Using PBEsol in VASP, the transverse speed of sound of 10 crystals that contain tin is calculated one candidate at a time until one lies within 0.10 km/s of 3.63 km/s.

For each candidate, the volume per atom from earlier calculations is given in the table.

| candidate | structure | volume per atom (Å³) |
|---|---|---|
| WSnTe4 | Imma | 31.01 |
| CdSnPbSe3 | P3m1 | 25.68 |
| Sr2TiSnO6 | Fm-3m | 12.61 |
| SnC | wurtzite | 15.91 |
| Zr2GeSnO8 | Cmm2 | 11.77 |
| CaSnO3 | R-3 | 13.38 |
| Mg3Sn | Cu3Au type | 21.95 |
| SrTi2SnO6 | P4/mmm | 11.86 |
| Sc6InSnC2 | Fm-3m | 18.15 |
| Ce2SnO6 | P-3m1 | 12.47 |

For crystals that contain tin, earlier results indicate that the transverse speed of sound is mostly lower where the volume per atom is larger. The choice of candidates follows this.

Starting with WSnTe4, the result is 1.40 km/s.

The result falls short of the target. The next candidate therefore has a smaller volume per atom: SnC (15.91 Å³), which gives 3.63 km/s.

This crystal satisfies the tolerance and is the one looked for, and the search concludes after two runs.